Aim of this experiment: find, among 11 crystals that contain barium, one with a maximum zone-centre phonon frequency without LO shift of 689.29 cm⁻¹ (tolerance 10.00 cm⁻¹). Method: SevenNet-0+D3(BJ) in SevenNet, one candidate after the other.

Before the search, the mean atomic mass of each candidate is available. The values are these:

| candidate | structure | mean atomic mass (u) |
|---|---|---|
| Ba2TaAlO6 | P4/mmm | 57.9 |
| BaLiGaF6 | P-31c | 36.4 |
| BaSrHf2O6 | P4/mmm | 67.8 |
| Ba2NbBiO6 | Amm2 | 67.3 |
| BaZrI2O2 | P4mm | 85.7 |
| Ba3ZrSn2O9 | P-3m1 | 59.0 |
| BaInAs | P3m1 | 109.0 |
| BaMgS2O7 | Ama2 | 30.7 |
| BaSrZr2O6 | Amm2 | 50.3 |
| Ba2NbAlO6 | Fm-3m | 49.1 |
| BaHfAl2O6 | R32 | 46.6 |

Among crystals that contain barium, a higher mean atomic mass mostly goes with a lower maximum zone-centre phonon frequency without LO shift, as earlier results show. We use this to choose which candidate to calculate.

Run 1: BaHfAl2O6, which gives 784.15 cm⁻¹.

We are above the target and go to a higher mean atomic mass: the calculation for Ba2TaAlO6, with a mean atomic mass of 57.9 u, yields 689.54 cm⁻¹.

The search is complete: this is the crystal we were after, found after two runs.